# Which of the crystals that contain ruthenium has the formation energy we want

The question was which of 12 crystals that contain ruthenium comes to a formation energy of -1.6925 eV/atom, within 0.0700 eV/atom. I calculated the formation energy one candidate at a time with PBEsol in VASP 6.6.1.

The mean atomic mass, which did not need calculating, is given for each candidate in the table below.

```
candidate           mean atomic mass (u)
ZrRuN (P4/nmm)                     68.77
FeRuSb2O6 (Cm)                     49.64
Sr2NbRuO6 (P4/mbm)                 46.52
RuGe (CsCl type)                   86.85
RuSe2 (Pa-3)                       86.34
HfNiRu2Si4 (Pm)                    68.96
MgRuO3 (R-3)                       34.67
NiRu3 (P-6m2)                      90.48
TaNbRu9W (P3m1)                   113.94
RuBiO3 (R3c)                       71.61
IrRu (P-3m1)                      146.64
Co3RhRu4 (Pmm2)                    85.50
```

Earlier results for crystals that contain ruthenium show that those with a higher mean atomic mass mostly have a higher formation energy, and I used this to guide the choice.

The first candidate was FeRuSb2O6, with a formation energy of -1.0845 eV/atom. To bring the value down, the next candidate needed a lower mean atomic mass, so I took MgRuO3 (34.67 u), which gave -1.6800 eV/atom. This is therefore the crystal the search was meant to find, reached after two runs.